Calculations with PET-MAD-S 1.6, run in UPET 0.3.1, are used to find the strain along [100] under uniaxial stress that brings the uniaxial stress of Zr2HfNbO8 (Pmm2) to −4.7 GPa, allowing 0.8 GPa either way. Only certain settings are open to the calculations here, namely -3, -1.5, +1.5 and +3 %.

A first calculation at +3 % comes out at 7.5 GPa. Because more stretching needs more tensile stress, a value that is too high points towards +1.5 %. Running that setting yields 4.0 GPa. The last step went the right way but not far enough, so the next run is at −1.5 %, further on. It gives −4.2 GPa. Close enough to the target of −4.7 GPa, that result ends the search.